The question is which of 16 films that contain barium has an electron affinity of 3.21 eV, within 0.10 eV. I calculated the electron affinity with PBEsol in SIESTA 5.4.2, one candidate at a time.

Earlier calculations give the following band gap for the candidates:

```
candidate        crystal structure                   film  band gap (eV)
BaCl2(10-10)                 P-62m                 20.7 Å           4.72
BaAlAgH6(110)                F-43m                  8.1 Å           1.02
BaSrH4(101)                 P4/mmm                  3.5 Å           2.67
BaTlSiH(11-20)                P3m1                  4.5 Å           0.19
Ba2TiO4(001)                I4/mmm                 20.2 Å           1.76
BaSrI2F2(11-20)               R-3m                  6.4 Å           3.29
BaLaYHfO6(001)                   –  9 Å, Y at the surface           3.59
Ba2LaNbO6(010)                C2/m                  9.1 Å           2.25
BaFe2S2O(100)                 Pmmn                  3.8 Å           0.15
Ba2ZrS4(100)                I4/mmm                  9.9 Å           1.16
BaTe(110)                rock salt                  9.8 Å           2.03
BaSrO4(100)                 Pmn2_1                  7.6 Å           2.54
BaNiO3(11-20)               P6_3mc                  8.4 Å           0.46
Ba2Si(111)            antifluorite                  4.6 Å           0.57
BaHfAg2O4(010)                C2/m                  8.5 Å           1.82
BaSrZr2O6(100)               I-42m                  8.7 Å           3.53
```

Earlier results for films that contain barium show that a larger band gap mostly goes with a smaller electron affinity, so that's a useful guide for picking the next candidate.

The first calculation is for BaSrZr2O6(100). It gives 1.95 eV.

Since the result is below the target, I picked a crystal with a smaller band gap, BaTe(110) with 2.03 eV, and got 1.70 eV.

BaTe(110) went in the opposite direction to what the band gap suggested, so the band gap is only a rough guide. Since the result is below the target, I picked a crystal with a smaller band gap, BaTlSiH(11-20) with 0.19 eV, and got 3.19 eV.

This crystal fits 3.21 eV, which means the search is over after three runs.